I looked for the pressure at which AlGa2BAs4 (Pm) has a lattice parameter b of 3.828 Å, within 0.005 Å. The runs used PET-OMat-S in UPET. The calculations can only be done at 0, 1.5, 3 and 6 GPa, so those are the values to pick from.

The first run, at 0 GPa, gave 3.881 Å. So far the value is too high. Since pressure usually shortens the lattice parameters, the next setting should be 3 GPa. It gives 3.828 Å. This lies within the tolerance of the target. The search took two runs.